Using rigid-ion Morse in LAMMPS 22 Jul 2025, we look for the strain along [110] under uniaxial stress that brings the volume per atom of ZrSiO4 (I4_1/amd) to 10.88 Å³, with a tolerance of 0.01 Å³. The available settings are limited to -4.5, -3, -1.5 and 0 %.

The first run, at -4.5 %, gives 10.79 Å³. Our current value is too low, and stretching a crystal usually gives it more volume. The search therefore moves to -3 %, which gives 10.83 Å³.

Drawing a straight line through the last two results, we expect the target near -1.1 %. We take the closest available setting, -1.5 %, and get 10.87 Å³. The result falls within the tolerance, so the search is finished after three runs.